Here the candidates are 14 crystals that contain aluminium, and the target is a mean nearest-neighbour distance of 1.897 Å within 0.050 Å. We compute it with rev-vdW-DF2 in VASP for one crystal at a time. The mean atomic mass is already known for every candidate and is listed below.

```
candidate   structure  mean atomic mass (u)
AlB2Sb3          Fmm2                  69.0
Al2CuGeTe5       P3m1                  92.0
AlN             P-6m2                  20.5
AlBAsN             Cm                  31.7
TiAlPt2        P4/mmm                 116.3
TaAl3          I4/mmm                  65.5
Al2TeSe          P3m1                  65.1
Al2In3P5        I-4m2                  55.3
AlGa2N3          Cmcm                  34.7
AlGaB2N4        P-6m2                  21.8
AlB2N3           Fmm2                  15.1
Al3Sb2N          Immm                  56.4
AlB2N3             Cm                  15.1
AlRu5           P-6m2                  88.7
```

In earlier work on crystals that contain aluminium, crystals with a higher mean atomic mass mostly had a larger mean nearest-neighbour distance. We rely on this trend, within crystals that contain aluminium, to pick the next candidate. We start with AlB2Sb3 and obtain 2.222 Å. The value exceeds the target. Next is Al2In3P5, with a lower mean atomic mass, namely 55.3 u. The calculation gives 2.473 Å. The value for Al2In3P5 departs from the target, contrary to the guide. The mean atomic mass is evidently not the only thing that matters, so we keep searching. Since the value is too high, the search turns to a lower mean atomic mass, choosing AlB2N3 (Cm) (15.1 u). It gives 1.541 Å. A linear estimate from the last two points suggests a mean atomic mass near 30.5 u. The closest remaining candidate is AlBAsN, at 31.7 u, which gives 1.788 Å. A straight line through the last two results puts the target at a mean atomic mass of about 39.0 u. Of the crystals left, AlGa2N3 comes nearest (34.7 u), and it gives 1.901 Å. The search ends here, since this is the crystal we wanted.